At what biaxial strain in the (0001) plane does the mean nearest-neighbour distance of Si3Ge (P3m1) reach 2.350 Å, within 0.003 Å? Calculations with r2SCAN in VASP answer this. Only -3, -2, -1 and 0 % are open to calculation.

Start at -2 %. This gives 2.341 Å. So far the result is too low. We know that stretching a crystal usually moves its atoms apart. That points to -1 %, which gives 2.356 Å. Between -2 % and -1 % there is no further setting to try. Their results enclose 2.350 Å but lie outside the tolerance. -1 % comes closest, with 2.356 Å. Interpolating gives roughly -1.4 %.